Tuning the mean nearest-neighbour distance of TiSi3C4 (P-4m2) by strain along [001] under uniaxial stress

Target: a mean nearest-neighbour distance of 1.923 Å for TiSi3C4 (P-4m2), within 0.001 Å. Calculations with GFN1-xTB in tblite 0.8.0 search over strain along [001] under uniaxial stress. Runs can be made at -1.2, 0, +1.2 and +2.4 % and at no other settings.

At 0 %, the result is 1.920 Å. It is known that stretching a crystal usually moves its atoms apart. With the current value too low, the next setting is +1.2 %, giving 1.923 Å. That meets the target of 1.923 Å within tolerance. The search stops here, after two runs.